## Finding the biaxial strain in the (0001) plane that gives Ge (P6_3/mmc) the volume per atom we want

Our goal here is a volume per atom of 22.94 Å³ for Ge (P6_3/mmc), within 0.06 Å³. We vary the biaxial strain in the (0001) plane and calculate each setting with LDA in CP2K 2026.2. Here the calculations cover 0, +1, +2 and +3 % and no other settings.

Running first at 0 %, we get 21.81 Å³. Right now we are too low. Here the physics helps: stretching a crystal usually gives it more volume. That points us to +2 %, which gives 22.52 Å³. The linear estimate from the last two runs puts the target at about +3.2 %. So we go to +3 %, the nearest setting we have, which gives 22.91 Å³. Close enough: the result sits within the tolerance, so the search ends here.